# Target density for TaMoSe2S2 (P-6m2) and the biaxial strain in the (0001) plane that yields it

Question: at which biaxial strain in the (0001) plane does the density of TaMoSe2S2 (P-6m2) reach 6.87 g/cm³, within 0.02 g/cm³? Calculations with rev-vdW-DF2 in VASP 6.6.1 answer it. Runs are available only at -1.6, -0.8, 0, +0.8 and +1.6 %.

Starting at 0 % gives 6.95 g/cm³. So far the value is too high. The search moves to +1.6 % because stretching a crystal usually lowers its density. Result: 6.77 g/cm³. A straight line through the two latest runs meets the target at about +0.71 %. At +0.8 %, the nearest setting, the run gives 6.86 g/cm³. This is within the tolerance. The search ends.